At what pressure does BiSe (rock salt) have a mean nearest-neighbour distance of 3.0637 Å, to within 0.0020 Å? I find out with calculations in VASP, using PBE. The available settings are limited to 0, 1, 2 and 3 GPa. No other settings can be run.

I start at 0 GPa and obtain 3.0805 Å. So far the result is too high. It is known that pressure usually brings the atoms closer together. This points me to 1 GPa, and that run gives 3.0629 Å.

This is within the tolerance, so I stop here. If I interpolate between the runs, exactly 3.0637 Å falls at roughly 0.95 GPa.